Target: a surface energy of 0.778 J/m², within 0.100 J/m², among 14 films with (10-10) faces. Calculations run one candidate at a time, with PBE in VASP. The candidates, with mean nearest-neighbour distance as known from earlier calculations:

| candidate | crystal structure | film | mean nearest-neighbour distance (Å) |
|---|---|---|---|
| SrMg2(10-10) | P6_3/mmc | 5.6 Å | 3.2715 |
| Zr2TiN3(10-10) | P-3m1 | 11.0 Å | 2.1208 |
| YAlNi(10-10) | P-62m | 6.0 Å | 2.6086 |
| TaN(10-10) | P-62m | 15.1 Å | 2.0476 |
| NiCuTe2(10-10) | P-3m1 | 14.3 Å | 2.6290 |
| Ir(10-10) | hcp | 11.9 Å | 2.6867 |
| NiPt(10-10) | R-3m | 6.3 Å | 2.5067 |
| HfTiN2(10-10) | P-3m1 | 10.7 Å | 2.1551 |
| ZnGeN2(10-10) | R-3m | 4.3 Å | 1.9033 |
| CoRu(10-10) | P-3m1 | 9.2 Å | 2.4813 |
| CdTe(10-10) | P3_221 | 13.3 Å | 2.7733 |
| MgTe(10-10) | P6_422 | 10.3 Å | 2.7656 |
| Ta2VC3(10-10) | P-3m1 | 10.8 Å | 2.0683 |
| GaInN2(10-10) | R-3m | 5.5 Å | 1.9838 |

In films with (10-10) faces, mean nearest-neighbour distance is a useful guide, since earlier results mostly pair a larger mean nearest-neighbour distance with a lower surface energy. The first candidate is CdTe(10-10). Its surface energy comes out as 0.302 J/m². That is below the target, so the next candidate should have a smaller mean nearest-neighbour distance: NiCuTe2(10-10), whose mean nearest-neighbour distance is 2.6290 Å. It gives 0.396 J/m². A straight line through the last two results puts the target at a mean nearest-neighbour distance of about 2.0426 Å. Of those left, TaN(10-10) comes nearest (2.0476 Å) and gives 3.266 J/m². Linear estimate from the last two results: a mean nearest-neighbour distance of about 2.5516 Å. Next is NiPt(10-10) (2.5067 Å), the closest left, with 1.912 J/m². That is too high, so the next candidate should have a larger mean nearest-neighbour distance: YAlNi(10-10), with 2.6086 Å, which gives 1.441 J/m². Ending the search here. From the results so far and the guiding rule, the wanted crystal should have its mean nearest-neighbour distance between 2.6086 Å and 2.6290 Å. No candidate left untried falls between these values. Closest so far: NiCuTe2(10-10) at 0.396 J/m².